Aim: find which of 12 crystals that contain tin reaches a band gap of 2.358 eV, give or take 0.100 eV. Method revTPSS, program VASP, one crystal at a time.

From earlier calculations I already have the formation energy of each candidate:

```
candidate          formation energy (eV/atom)
SnAs (rock salt)                        -0.14
GeSnPb2 (P-4m2)                          0.31
SnC (wurtzite)                           0.68
ZnCdSnO3 (Pmm2)                         -1.08
BaAl2SnO6 (I-42m)                       -2.44
Sn3N4 (Fd-3m)                            0.04
TiGe4SnO12 (C2)                         -1.87
Ge4Sn (I-4m2)                            0.03
Ge7Sn5 (C2)                              0.07
Hf2SiSnO8 (I-4m2)                       -2.75
HfSnO4 (I4_1/amd)                       -2.35
SiGe4Sn5 (Cm)                            0.06
```

Among crystals that contain tin, a higher formation energy has mostly gone with a smaller band gap in earlier results, so I let the formation energy guide my choice.

First candidate: SnC. Its band gap comes out as 0.740 eV.

Too low. I switch to a lower formation energy, choosing ZnCdSnO3 at -1.08 eV/atom: 0.399 eV.

ZnCdSnO3 does not follow the guide: its result is further off. So formation energy is not the only thing that matters, and I continue. Since the value is too low, I pick Hf2SiSnO8, whose formation energy is lower at -2.75 eV/atom. Result: 3.437 eV.

Drawing a straight line through the last two points, I expect the target near a formation energy of -2.16 eV/atom. I take HfSnO4 (-2.35 eV/atom) and get 2.407 eV.

It matches 2.358 eV within the tolerance, so this is the crystal I wanted.